### Screening of crystals of three elements by effective hole mass

Which of 11 crystals of three elements has an effective hole mass of 1.6 mₑ, within 0.1 mₑ? Candidates were calculated one at a time with LDA in GPAW 26.7.0. The crystal structures had been relaxed with PBEsol beforehand.

The candidates, with their band gap from earlier calculations, were as follows.

\begin{tabular}{lr}
\hline
candidate & band gap (eV) \\
\hline
ScTaO4 (Cmmm) & 2.48 \\
TaNbN2 (Imm2) & 0.39 \\
Zn4CdSe5 (R3m) & 0.67 \\
YTaO4 (Cmmm) & 2.63 \\
YAlO3 (R-3) & 4.70 \\
Ga3AlN4 (Amm2) & 2.39 \\
SrHF (half-Heusler) & 4.22 \\
ZnSiO3 (R-3c) & 2.46 \\
Ga2CdO4 (Cc) & 0.98 \\
Al3Sb2As (P3m1) & 0.32 \\
LiBeP (P4/nmm) & 1.41 \\
\hline
\end{tabular}

For crystals of three elements, a larger band gap had mostly gone with a larger effective hole mass in earlier results, and this was used to decide which candidate to try.

For YTaO4, the first candidate, the effective hole mass came out as 2.3 mₑ.

This was too high, so a crystal with a smaller band gap came next: LiBeP, whose band gap was 1.41 eV. It gave 0.4 mₑ.

By a straight line through the last two points, the target lay at a band gap of about 2.18 eV. Among the remaining candidates Ga3AlN4 was nearest (2.39 eV) and gave 0.4 mₑ.

Since the value fell short of the target, ScTaO4, with its larger band gap of 2.48 eV, was taken next, giving 2.1 mₑ.

The result was too high. Next came ZnSiO3, with a smaller band gap of 2.46 eV, which gave 1.6 mₑ.

The crystal sought had been found, after five runs.